## Searching crystals that contain aluminium for a chosen minimum direct gap

We had 12 crystals that contain aluminium and wanted one with a minimum direct gap of 1.58 eV, give or take 0.20 eV. Each candidate took its own HSE06@PBE calculation in GPAW, one after the other. All the crystal structures had been relaxed beforehand with PBE, and those were the structures the calculations used. For every candidate the mean atomic mass was on hand from the start, listed in the table below.

<table>
<tr><th>candidate</th><th>mean atomic mass (u)</th></tr>
<tr><td>ZnAl2P2I2 (C2)</td><td>62.16</td></tr>
<tr><td>AlGa4N5 (Cm)</td><td>37.59</td></tr>
<tr><td>AlB2P3 (P3m1)</td><td>23.59</td></tr>
<tr><td>AlGa3In4As2P6 (Pm)</td><td>64.44</td></tr>
<tr><td>AlGaIn2N4 (I-42m)</td><td>47.80</td></tr>
<tr><td>Al3InSb4 (Amm2)</td><td>85.35</td></tr>
<tr><td>Al3InAs2P2 (Fmm2)</td><td>50.94</td></tr>
<tr><td>Al2GaInN4 (I-42m)</td><td>36.82</td></tr>
<tr><td>NaAlO2 (R-3m)</td><td>20.49</td></tr>
<tr><td>AlF3 (ReO3 type)</td><td>20.99</td></tr>
<tr><td>Al5InN6 (R32)</td><td>27.81</td></tr>
<tr><td>YAlO3 (I4/mcm)</td><td>32.78</td></tr>
</table>

The choice was guided by earlier results for crystals that contain aluminium, where those with a higher mean atomic mass mostly had a smaller minimum direct gap.

We started with Al2GaInN4, which gave 2.93 eV. It was too high, so we went for a crystal with a higher mean atomic mass. That was AlGaIn2N4, at 47.80 u, and it came out at 1.67 eV. That matched 1.58 eV, which made this the crystal we had been after.